## Finding a wanted density among crystals of space group Cmmm that contain oxygen

We search 11 crystals of space group Cmmm that contain oxygen for one with a density of 4.560 g/cm³ to within 0.100 g/cm³, running SevenNet-l3i5 calculations in SevenNet one candidate at a time. The candidates and their mean atomic mass, which is known in advance, are as follows.

| candidate | mean atomic mass (u) |
|---|---|
| BaSrZr2O6 | 50.34 |
| MoSnO4 | 46.44 |
| LiInO2 | 38.44 |
| SiGe3O8 | 31.16 |
| TiTaO4 | 48.80 |
| GaAgO2 | 52.40 |
| YTi2Al3O9 | 27.31 |
| NaLiTa2O6 | 48.78 |
| Na7InO4 | 28.31 |
| LiNb2O5 | 34.09 |
| ZnHgO2 | 74.49 |

For crystals of space group Cmmm that contain oxygen, earlier results suggest a simple guide: a higher mean atomic mass usually comes with a higher density.

The first candidate is NaLiTa2O6, with a density of 6.774 g/cm³. With the result above the target, the next choice is YTi2Al3O9, which has a lower mean atomic mass of 27.31 u. Its result is 4.558 g/cm³. That matches the target of 4.560 g/cm³, so this is the crystal we were looking for, found after two runs.